Which strain along [100] under uniaxial stress gives TaNbW2 (P2/m) a mean nearest-neighbour distance of 2.7094 Å, within 0.0030 Å? To find out, we ran PET-MAD-S 1.6 calculations in UPET 0.3.1 at several settings. The available settings for this search are -3, -2, -1 and 0 %, so the answer has to be taken from these alone.

We begin at 0 %, which yields 2.7803 Å. With the value too high, the choice of the next setting follows from the fact that stretching a crystal usually moves its atoms apart. Accordingly, −1 % is tried next, and it yields 2.7662 Å. The change was in the right direction but too small, so we go on to −2 % and obtain 2.7383 Å. From a straight line through the latest two values, the target falls at roughly −3.0 %. Running the nearest setting, −3 %, gives 2.7104 Å. Since this matches the target of 2.7094 Å within the tolerance, no further runs are needed.